For HfTiO4 (P2_1), the aim is a minimum direct gap of 3.01 eV, within 0.01 eV. The strain along [001] under uniaxial stress is varied, and each setting is calculated with r2SCAN in VASP. No settings other than 0, +1, +2 and +3 % can be run.

Starting at 0 %, the calculation returns 2.95 eV. The opening run, at an outermost setting, returned a value below the target. All remaining candidates lie on one side of it. The search continues with +2 %, which gives 3.01 eV. The target of 3.01 eV is thus met within the tolerance. The search ends after two runs.